### Screening films with (010) faces for a target ionisation energy

Which of 9 films with (010) faces has an ionisation energy of 6.17 eV? A deviation of up to 0.08 eV is accepted. The ionisation energy is computed with rSCAN in VASP, for one crystal after another. Before these calculations, the structures had been relaxed with PBEsol.

For each candidate, the band gap is already known from earlier calculations. The table shows these values.

| candidate | crystal structure | film | band gap (eV) |
|---|---|---|---|
| TiSiN2O(010) | Cc | 11.6 Å | 2.14 |
| CsRbCu2O4(010) | Amm2 | 12.7 Å | 0.68 |
| BiSbSe3(010) | Cc | 14.9 Å | 0.86 |
| ZnCd3Se4(010) | Cm | 8.4 Å | 2.09 |
| Sc2AlIn3N6(010) | – | 10 Å, N at the surface | 0.64 |
| Al4GaAs5(010) | Imm2 | 10.1 Å | 1.06 |
| CaHgF4(010) | Cmmm | 11.1 Å | 2.36 |
| HgPb3Te3Se(010) | Amm2 | 12.1 Å | 1.14 |
| Ge4SnTe3Se2(010) | Cm | 6.2 Å | 0.56 |

For films with (010) faces, earlier results show a trend. Where the band gap is larger, the ionisation energy is mostly higher. The choice of candidates follows this trend. The search begins with Al4GaAs5(010), which gives an ionisation energy of 5.53 eV. The value is too low. HgPb3Te3Se(010) is calculated next, because its band gap of 1.14 eV is larger. The result is 4.92 eV. The result for HgPb3Te3Se(010) moved away from the target, against the rule of thumb. So the band gap is not all that counts. The search continues. Since the value is too low, the next crystal needs a larger band gap. ZnCd3Se4(010) has a band gap of 2.09 eV. Its calculated value is 6.16 eV. This is the crystal the search was looking for. It was found after three runs.